The aim is to find the biaxial strain in the (001) plane at which AlGa7As5P3 (Cm) has a volume per atom of 21.714 Å³, to within 0.040 Å³. The runs use PBEsol in Quantum ESPRESSO. We can only run the calculations at -1.6, -0.8, 0, +0.8 and +1.6 %.

The first run, at +0.8 %, gives 21.927 Å³.

The current value is too high. From physics, stretching a crystal usually gives it more volume. That points us to 0 %, and the run gives 21.709 Å³. That is within the tolerance, and the search ends after two runs.